## Which share of P replaced by As gives AlP (zinc blende) the lattice parameter a we want

For AlP (zinc blende), I searched for the share of P replaced by As that gives a lattice parameter a of 5.582 Å, within 0.010 Å. The runs used revPBE+D3(BJ) in VASP. Any run would have to use one of 0, 25, 50, 75 and 100 %.

The first run, at 25 %, gives 5.471 Å. The value is below the target. With a single run the direction is unclear, so I tried 75 %. That gives 5.581 Å. That result meets the target within the tolerance. No further runs are needed.